The aim is to locate the strain along [001] under uniaxial stress for which the transverse strain of SrCaAl2O6 (P4/mmm) comes to 0.44 % within 0.05 %, using MACE-MPA-0 in MACE. Runs are only possible at -1.5, -0.75, +0.75 and +1.5 %, so the answer has to come from one of those settings.

The search begins at +1.5 %, which gives -0.46 %. At this point the result is too low. We know that a crystal that is stretched in one direction usually shrinks across it, so the search moves to -0.75 %, and that run gives 0.23 %. A straight line through the last two runs reaches the target at about -1.43 %. The nearest available setting is -1.5 %, which gives 0.47 %. That falls within the tolerance, so no further runs are needed.